At which biaxial strain in the (001) plane does the in-plane stress of Cd4TeSe2S (Pm) come to −2.086 GPa, within 0.200 GPa? We run Stillinger-Weber calculations in LAMMPS 22 Jul 2025 to find out. At present the workflow accepts just the settings -2, -1, +1 and +2 %.

At −1 %, the first calculation yields −1.039 GPa.

The current value is too high, and more stretching needs more tensile stress. The next run therefore uses −2 % and returns −2.126 GPa.

This falls within the tolerance, which completes the search in two runs.

An interpolation between the runs puts the exact value of −2.086 GPa at about −1.96 %.